A target mean nearest-neighbour distance of 2.7249 Å, with a tolerance of 0.0010 Å, is set for PdPt (P4/mmm). The required thickness of a film with (101) faces is located by calculations with r2SCAN+D3(BJ)-ATM in the unnamed code. No settings other than 6.7, 9, 11.2 and 13.5 Å can be used for runs.

A value of 2.7128 Å results from the initial run at 6.7 Å.
11.2 Å was chosen next and gave 2.7368 Å. It was selected because the first run, made at an extreme setting, gave a value that was too low, which leaves only the settings on one side.
A run at 9 Å follows, as the target lies between the results at 6.7 Å and 11.2 Å. The value obtained is 2.7243 Å.
With this, 2.7249 Å is reached within the tolerance, and no further setting is tried.